For Si3Ge2C (P3m1), the biaxial strain in the (0001) plane giving a mean nearest-neighbour distance of 2.118 Å, within 0.001 Å, was sought. The runs used PBEsol in VASP 6.6.1. Runs were available for -4.5, -3, -1.5 and 0 %, and only for these.

At 0 %, the starting point, the result was 2.146 Å.

-3 % was run next and gave 2.125 Å. It lay on the side indicated by physics, since stretching a crystal usually moves its atoms apart and the value so far had been too high.

From the last two runs, a linear estimate placed the target near -4.0 %. Since -4.5 % was the closest available setting, it was used, giving 2.119 Å.

Since this met the target within the tolerance, the search was complete after three runs.

The runs described above are listed below in the order in which they were carried out.

```
strain (%),mean nearest-neighbour distance (Å)
0,2.146
-3,2.125
-4.5,2.119
```